# PtIrSi2 (P2_1/m): adjusting share of Si replaced by Ga to reach a set lattice parameter a

We looked for the share of Si replaced by Ga at which PtIrSi2 (P2_1/m) has a lattice parameter a of 5.532 Å, to within 0.008 Å, using PET-OMat-S in UPET. Runs were only possible at 0, 6.25, 12.5 and 25 %.

A first run was made at 0 % and gave 5.465 Å. After the first run at the end of the range gave too low a value, the only settings left were on one side of it. We ran 6.25 % next. The result was 5.483 Å. From a linear estimate through the last two runs, the target lay at about 23.3 %. We ran the nearest available setting, 25 %, and got 5.547 Å. Since the target fell between the values at 6.25 % and 25 %, we tried 12.5 %, which lies between them, and got 5.509 Å. Neither 12.5 % nor 25 % gave a result within the tolerance, although 5.532 Å lay between their results and no setting exists between them. The nearer one was 25 %, at 5.547 Å. Interpolating linearly gave roughly 20.1 % for the target.

All runs described above are listed below in the order in which they were made.

```json
[
  {"share replaced (%)": 0, "a (Å)": 5.465},
  {"share replaced (%)": 6.25, "a (Å)": 5.483},
  {"share replaced (%)": 25, "a (Å)": 5.547},
  {"share replaced (%)": 12.5, "a (Å)": 5.509}
]
```